**Cs2TeCl6 (Fm-3m) and pressure: a step-by-step search for a wanted minimum direct gap**

This search asks which pressure gives Cs2TeCl6 (Fm-3m) a minimum direct gap of 3.549 eV, with a tolerance of 0.010 eV. The answer comes from a series of calculations with r2SCANh in VASP. For these calculations we started from crystal structures that had been relaxed with PBEsol. Only 0, 1, 2 and 3 GPa are available as settings for the runs, and any answer must be chosen from among them.

Our first calculation, at 0 GPa, yields 3.641 eV. Since the first run sat at the edge of the available settings and its value was too high, all remaining candidates lie on one side. Of these, 1 GPa comes next, and it gives 3.551 eV. The result lies within the tolerance, which means the search is finished. Reaching 3.549 eV took two runs.